Our target is a volume per atom of 10.883 Å³, with a tolerance of 0.600 Å³, somewhere among 11 crystals of three elements. We calculate the candidates one by one with r2SCAN+D3(BJ) in the unnamed plane-wave code. The following table gives the known mean atomic mass of each candidate.

| candidate | mean atomic mass (u) |
|---|---|
| H8C9O (P2_1/c) | 7 |
| HfVN2 (P4/mmm) | 64 |
| ZrSi3S8 (P-3m1) | 36 |
| Sr2SiO4 (I4/mmm) | 38 |
| ZrSiS4 (P2/m) | 41 |
| Zr4Te5S3 (Cm) | 92 |
| ZrSi3S8 (P2/m) | 36 |
| FeC5O5 (C2/c) | 18 |
| BaTiSe3 (P4mm) | 84 |
| BaTiS3 (P4mm) | 56 |
| Li2HfF6 (P-31m) | 34 |

Among crystals of three elements, a higher mean atomic mass has mostly gone with a larger volume per atom in earlier results, and the search uses this to choose the next candidate. The search begins with Sr2SiO4, whose volume per atom is 11.857 Å³. That is too high, so the next candidate has a lower mean atomic mass: Li2HfF6, with 34 u. It gives 10.713 Å³. That is close enough: Li2HfF6 gives 10.713 Å³. The search took two runs.